Searching crystals of space group P4mm that contain platinum for a wanted mean nearest-neighbour distance

We have 8 crystals of space group P4mm that contain platinum. We want one with a mean nearest-neighbour distance of 2.605 Å, give or take 0.006 Å. Each candidate is calculated separately with PET-OMat-S in UPET. The mean atomic mass is available for all candidates. Here are the values:

| candidate | mean atomic mass (u) |
|---|---|
| Co3PtSi4 | 61 |
| Co3NiPtSi5 | 57 |
| Al2CoNi2Pt | 71 |
| Al2CuPt | 78 |
| TaFeNiPt | 123 |
| Mn2Fe2Ni5Pt | 71 |
| MnFe2Ni5Pt4 | 103 |
| Al3CuAg3Pt | 83 |

Earlier results for crystals of space group P4mm that contain platinum show a trend. Those with a higher mean atomic mass mostly have a larger mean nearest-neighbour distance. We use this to guide the choice.

The search begins with Al3CuAg3Pt. Its mean nearest-neighbour distance is 2.684 Å. The value is above the target. Next comes a crystal with a lower mean atomic mass: Al2CoNi2Pt, at 71 u. Its result is 2.487 Å. Fit a line through the two latest results. It suggests a mean atomic mass of roughly 78 u. Among the rest, Al2CuPt is closest with 78 u. That gives 2.599 Å. Al2CuPt meets the target. It gives 2.599 Å. The search took three runs.